### Search for the pressure that gives Al (fcc) a target density

The question is at which pressure the density of Al (fcc) reaches 2.95 g/cm³, within 0.02 g/cm³. Calculations with PBEsol in VASP 6.6.1 answer it. The set of accessible settings is limited to 0, 3, 6 and 12 GPa.

Run 1: 3 GPa. Result: 2.86 g/cm³.

Status: the value is too low. Known relation: pressure raises the density. Next setting: 6 GPa. Result: 2.95 g/cm³. The target of 2.95 g/cm³ is met within the tolerance. The search stops here.